Using UPET and PET-OMat-S, the elastic constant C33 of 10 crystals of four elements is calculated candidate by candidate until one reaches 118.13 GPa within 9.00 GPa.

From earlier calculations we already have the volume per atom for every candidate:

```
candidate           volume per atom (Å³)
GaInAsP (R3m)                       25.1
AlInNi2Cu2 (P3m1)                   13.9
CdGeAsN (P3m1)                      20.2
Al2NiAgSn2 (P-6m2)                  19.8
TaAlSiC (R3m)                       13.4
TiWPS (P-6m2)                       15.8
Mg4Te2SeS (P3m1)                    29.5
V3Ga2Ni3N2 (P-4m2)                  11.5
YNbCS (R3m)                         16.0
MnRhBiAs (P3m1)                     19.6
```

For crystals of four elements, a larger volume per atom mostly goes with a lower elastic constant C33, as earlier results show. We use this to choose.

Starting with V3Ga2Ni3N2, the calculation gives an elastic constant C33 of 289.12 GPa. To bring the value down, GaInAsP is calculated (volume per atom 25.1 Å³, larger): 122.34 GPa. This is the crystal we were looking for, so the search ends.